The question here is which of 12 point defects in crystals that contain selenium has a maximum gap near the Fermi level of 1.195 eV, within 0.070 eV. The maximum gap near the Fermi level is calculated one candidate at a time with r2SCAN in VASP 6.6.1.

For each candidate, the distance to the site's neighbours is already known from previous calculations. The values are:

| candidate | crystal structure | defect | mean distance to neighbours (Å) |
|---|---|---|---|
| ZnCu2GeSe4 | I-42m | 12.5% Pb | 2.85 |
| GaSe | – | As-doped, sheet, cell of 36 atoms | 2.40 |
| Mg2Zn4Se3S3 | P3m1 | Cu-doped, cell of 36 atoms | 2.36 |
| Cd2TeSe | R3m | As-doped, cell of 28 atoms | 2.59 |
| MgSe | R3m | P-doped, cell of 24 atoms | 2.56 |
| Zn3HgSe2S2 | Pmm2 | P-doped, cell of 32 atoms | 2.31 |
| Pb6Te2Se3S | P3m1 | Sb-doped, cell of 36 atoms | 2.96 |
| MnSbSe2I | C2/m | 25% Sn | 2.96 |
| ZrSeS | – | P-doped, sheet, cell of 36 atoms | 2.54 |
| Pb7SeS6 | R-3m | 16.7% Br | 3.33 |
| VAg3Se3S | R3m | P-doped, cell of 32 atoms | 2.37 |
| Hf3SeS5 | – | 5% As, sheet | 2.67 |

Since earlier results for point defects in crystals that contain selenium show that a larger distance to the site's neighbours mostly goes with a smaller maximum gap near the Fermi level, the distance to the site's neighbours serves as a guide in this search. The first candidate is Sb-doped Pb6Te2Se3S, and its maximum gap near the Fermi level comes out as 0.517 eV. That is below the target, so we choose Hf3SeS5 with 5% As, whose distance to the site's neighbours of 2.67 Å is smaller. It gives 1.187 eV. This is the crystal that was looked for, so the search ends here.